Finding a crystal with a target volume per atom among crystals that contain oxygen

Among 11 crystals that contain oxygen, which has a volume per atom of 9.9 Å³, within 0.2 Å³? To find out, we calculated the volume per atom of one candidate at a time with PBEsol in VASP. The following table gives the known mean atomic mass of each candidate.

| candidate | mean atomic mass (u) |
|---|---|
| AlWCO (P3m1) | 59.7 |
| CaHfTiSnO6 (F-43m) | 48.1 |
| BaMoB2O6 (R-3) | 35.1 |
| TiNb3O8 (P-43m) | 37.9 |
| TiVO4 (Pmmm) | 27.1 |
| ZnO (P6_3/mmc) | 40.7 |
| La4B2N3O2 (Cm) | 59.2 |
| ZrHf2TiO8 (P-4m2) | 52.0 |
| CsRbO2 (Imm2) | 62.6 |
| BaSrLaRuO6 (R3) | 56.1 |
| BaFeSn2O6 (P4/mmm) | 52.7 |

The choice is guided by earlier results for crystals that contain oxygen: those with a higher mean atomic mass mostly also have a larger volume per atom.

The first candidate is AlWCO, whose volume per atom comes out as 11.6 Å³.

This is above the target, so we turned to BaFeSn2O6, whose mean atomic mass of 52.7 u is lower. Its result is 13.3 Å³.

Here the rule of thumb does not hold: BaFeSn2O6 moves the result away from the target. Other factors besides the mean atomic mass evidently matter, and the search continues. Since the result is too high, we moved to a lower mean atomic mass and calculated ZnO (40.7 u), obtaining 11.4 Å³.

Fitting a straight line to the last two results gives a mean atomic mass of about 31.2 u for the target. The next candidate is BaMoB2O6 (35.1 u), the nearest one remaining, which gives 12.5 Å³.

The rule of thumb fails for BaMoB2O6, whose result lies further from the target. The mean atomic mass alone does not determine the outcome, so we proceed with further candidates. Since the result is too high, we moved to a lower mean atomic mass and calculated TiVO4 (27.1 u), obtaining 10.0 Å³.

That matches the target of 9.9 Å³, so this is the crystal sought, found after five runs.